Crystals that contain selenium: screening by effective electron mass

For 10 crystals that contain selenium, the question is which one has an effective electron mass of 0.168 mₑ within 0.006 mₑ. Runs use r2SCAN with VASP, one crystal at a time. Before these calculations, all structures had been relaxed with HSE06+D3.

Earlier calculations provide the band gap for all candidates, as shown here.

```json
[
  {"candidate": "Sb6Te3Se4S2", "structure": "P-1", "band gap (eV)": 0.9},
  {"candidate": "BiSb5Te3Se4S2", "structure": "P1", "band gap (eV)": 0.9},
  {"candidate": "Bi3Sb3Te3Se4S2", "structure": "P1", "band gap (eV)": 0.9},
  {"candidate": "Bi2TeSeS", "structure": "C2/m", "band gap (eV)": 0.6},
  {"candidate": "H4SeCN2", "structure": "Pmc2_1", "band gap (eV)": 3.3},
  {"candidate": "Zn2Al2Se5", "structure": "P-3m1", "band gap (eV)": 0.8},
  {"candidate": "Al2Se5", "structure": "C2/m", "band gap (eV)": 1.6},
  {"candidate": "Al2Cd2Se5", "structure": "P-3m1", "band gap (eV)": 1.0},
  {"candidate": "Bi4Sb2Te3Se4S2", "structure": "P-1", "band gap (eV)": 1.0},
  {"candidate": "Bi6Te3Se4S2", "structure": "P-1", "band gap (eV)": 1.3}
]
```

In earlier results for crystals that contain selenium, those whose band gap is larger mostly have a larger effective electron mass. The selection follows this rule, restricted to crystals that contain selenium.

First candidate: BiSb5Te3Se4S2, giving 0.155 mₑ. This is too low, so a crystal with a larger band gap is next: Al2Cd2Se5, with 1.0 eV. It gives 0.165 mₑ. The value lies within the tolerance, so this crystal is the answer to the search.